The aim is to find the strain along [0001] under uniaxial stress at which BaBiO3 (R-3) has a volume per atom of 16.466 Å³, within 0.010 Å³. The runs use r2SCAN in VASP. Calculations are available only at -3, -2, -1 and 0 %.

The search starts at 0 %. This gives 16.623 Å³.

The result so far was too high. Since stretching a crystal usually gives it more volume, the next run used −2 %. It gave 16.472 Å³. The value is within the tolerance of the target, so the search stopped.